Worked exercise: searching crystals of space group P2_1/c for a given formation energy

The task is to find, among 16 crystals of space group P2_1/c, one whose formation energy is -0.5430 eV/atom to within 0.0900 eV/atom. Each candidate is calculated in turn with PBE in VASP 6.6.1. From earlier calculations we already know the mean nearest-neighbour distance of every candidate. These values are collected in the following table.

```
candidate   mean nearest-neighbour distance (Å)
Al9Ru2                                     2.52
BaSnS2                                     2.74
PdTeSe                                     2.59
ZnSb4                                      2.77
CdSb4                                      2.88
PdBi                                       2.89
CdP2                                       2.33
TaRuO4                                     2.03
Mg3As2O8                                   1.79
MgBeSe4                                    2.46
Pt2SiGe                                    2.46
Na2ZnSe2                                   2.64
ZrO2                                       2.10
Ba2As2O5                                   2.00
NbInO4                                     2.02
Na2CuGe2O6                                 1.87
```

Earlier calculations on crystals of space group P2_1/c show that the formation energy mostly increases with the mean nearest-neighbour distance. This rule, which we apply only to crystals of space group P2_1/c, guides the choice.

A calculation for Ba2As2O5 comes first and yields -2.0759 eV/atom. We are below the target, so we move to Al9Ru2, with a larger mean nearest-neighbour distance of 2.52 Å. Its result is -0.3729 eV/atom. Too high. We therefore choose MgBeSe4, whose mean nearest-neighbour distance is smaller (2.46 Å), and find -0.5306 eV/atom. Since this crystal meets the target, the search is finished after three runs.